Search among crystals that contain gold for a prescribed density of states near the Fermi level

From a set of 8 crystals that contain gold, a crystal with a density of states near the Fermi level of 0.14 states/eV per atom, within 0.01 states/eV per atom, is to be found by successive RPBE calculations with SIESTA. Below, the candidates are given with the volume per atom known from earlier calculations.

```
candidate	structure	volume per atom (Å³)
LiAu	NiAs type	19.102
AgAu	P4/mmm	18.868
BaGa4Au3	P4/mmm	23.493
Ca2AlAuO4	P4/mmm	13.889
Ca2ScAuO4	P4/mmm	14.727
Ca2InAuO4	P4/mmm	15.390
Ca2GaAuO4	P4/mmm	14.403
CrAu4	I4/m	18.289
```

In previous results for crystals that contain gold, the volume per atom and the density of states near the Fermi level tend to rise together, so a larger volume per atom is taken to indicate a higher density of states near the Fermi level when candidates are selected.

1. The search begins with AgAu, for which a density of states near the Fermi level of 0.26 states/eV per atom is calculated.
2. The value exceeds the target, so a candidate with a smaller volume per atom is chosen. For Ca2InAuO4 (15.390 Å³), 0.14 states/eV per atom is obtained.

This crystal is therefore the one sought, and the search was ended after two runs.